Using PBE in Quantum ESPRESSO, we searched for the pressure at which SrZr2PbO6 (P4/mmm) has a change in volume per atom of -1.76 %, within 0.20 %. Only 3, 6, 9 and 12 GPa are available as settings for the runs.

We started at 9 GPa. This gives -5.08 %. Since the result is too low, we tried 6 GPa to see the trend. It gives -3.54 %. The linear estimate is 2.5 GPa. The nearest setting we can use is 3 GPa. It gives -1.85 %. This is within the tolerance, and the search ends.